Which of 11 crystals that contain bismuth has a band gap of 1.62 eV, within 0.09 eV? The band gap is calculated for one candidate at a time with PBEsol in the unnamed code. Previous calculations supply the volume per atom for all candidates. They are listed below.

```
candidate     structure  volume per atom (Å³)
Gd4BiSbN4        P4/mmm                20.516
LaAl2BiO6         P-3m1                13.105
CaCdBi4O12           Pm                14.323
Bi2SCl2O          P-4m2                21.358
In2BiN           P4/nmm                21.506
Lu2VBiO8            I-4                11.968
La2BiN           P4/nmm                26.790
AlGa5BiAs5         P3m1                24.094
BiBrO              Pnma                21.447
Y2BiSb3Br2O8       I4mm                16.141
LiIn2BiSe2        I-4m2                29.392
```

Among crystals that contain bismuth, a larger volume per atom has in earlier results mostly gone together with a smaller band gap. The search draws on this tendency.

The first candidate is La2BiN. Its band gap comes out as 0.00 eV. The result falls short of the target. We therefore turn to Y2BiSb3Br2O8, whose volume per atom of 16.141 Å³ is smaller. Its value is 0.67 eV. Too low a result points to a crystal with a smaller volume per atom. The choice is Lu2VBiO8, with 11.968 Å³. It yields 1.60 eV. The tolerance is satisfied. The search ends with this crystal.